This search looks for the strain along [0001] under uniaxial stress at which the uniaxial stress of RbKIBr (R3m) comes to 0.11 GPa, to within 0.01 GPa. LDA calculations, run in CP2K. The available settings are -1, -0.5, +0.5 and +1 %, and no others can be run.

The starting run, at -0.5 %, yields -0.06 GPa.

Current result: too low. Because more stretching needs more tensile stress, +0.5 % is the setting to try next. The run gives 0.06 GPa.

The last two runs put the target at about +0.92 % on a straight line. The closest setting, +1 %, gives 0.12 GPa.

This result is close enough to 0.11 GPa, and the search ends.